It is to be determined at which biaxial strain in the (0001) plane the band gap of Se (P3_121) reaches 0.48 eV, within 0.03 eV. This is answered by calculations with PBE+D3(BJ) in the unnamed code. Only the settings -3, -1.5, 0, +1.5 and +3 % are available for runs.

A first calculation at -1.5 % yields 0.34 eV.

The result is too low, and one run does not show which way the setting should be changed. A second run is therefore made at 0 %, giving 0.47 eV. The target is thereby met within the tolerance, so no further runs are made.